For Ge4TeSe2S (Pm), the biaxial strain in the (001) plane giving a volume per atom of 23.557 Å³, with a tolerance of 0.070 Å³, was searched for. The calculations were carried out at the rev-vdW-DF2 level using VASP 6.6.1. The accessible settings are restricted to -2, -1, 0, +1 and +2 %, and no runs are possible at any other value.

The starting point was +1 %, for which 24.644 Å³ was found. A value that is too high has been obtained up to this point. Since stretching a crystal usually gives it more volume, the setting 0 % is selected next, and the result is 24.281 Å³. Drawing a straight line through the last two points yields about -2.0 % for the target. The next run was therefore performed at -2 %, giving 23.533 Å³. The tolerance is met, and the search is concluded with three runs in total.